Finding the share of Se replaced by S that gives Bi2TeSe2 (R-3m) a chosen density

In this search, the setting that changes is the share of Se replaced by S, and the goal is a density of 7.75 g/cm³ for Bi2TeSe2 (R-3m), within 0.03 g/cm³. All runs use PET-OMat-S+D3(BJ) in UPET 0.3.1. The calculations can only be carried out at a fixed set of settings, namely 0, 33.3, 66.7, 83.3 and 100 %.

The first run, at 66.7 %, gives 7.40 g/cm³. The value is below the target, but from one run we cannot yet tell which way the setting should change. A second run at 0 % gives 7.75 g/cm³. This is close enough to the target of 7.75 g/cm³, so the search stops after two runs.